For Mg2CdAs2 (P-4m2), the lattice parameter c is to be brought to 7.2134 Å, within 0.0100 Å, by varying the share of Mg replaced by Ag. Calculations with PBE in VASP supply the values. Only the settings 0, 8.33, 12.5 and 25 % can be computed.

At 8.33 %, the starting point, the result is 7.1531 Å.

A second point is needed, as the first is too low and says nothing about the trend. At 12.5 % the value is 7.1799 Å.

Since the last change fell short of the target, the search goes further, to 25 %. It yields 7.2479 Å.

No available setting reaches the target of 7.2134 Å within the tolerance. It lies between the results for the neighbouring settings 12.5 % and 25 %. The closer of these is 12.5 %, which gives 7.1799 Å. By linear interpolation, the target would be reached at about 18.7 %.